## Tuning the mean nearest-neighbour distance of Al3Pd2 (P-3m1) by biaxial strain in the (11-20) plane

The aim is to find the biaxial strain in the (11-20) plane that brings the mean nearest-neighbour distance of Al3Pd2 (P-3m1) to 2.507 Å, to within 0.006 Å. Each run is a calculation with PET-OMat-S in UPET. Calculations are available only at -3, -1.5, 0, +1.5 and +3 %.

At 0 %, the first calculation gives 2.546 Å.

The value found up to this point is too high. Stretching a crystal usually moves its atoms apart, so the search moves to −1.5 %, where the result is 2.510 Å.

The result is within the tolerance, and with that the search is complete after two runs.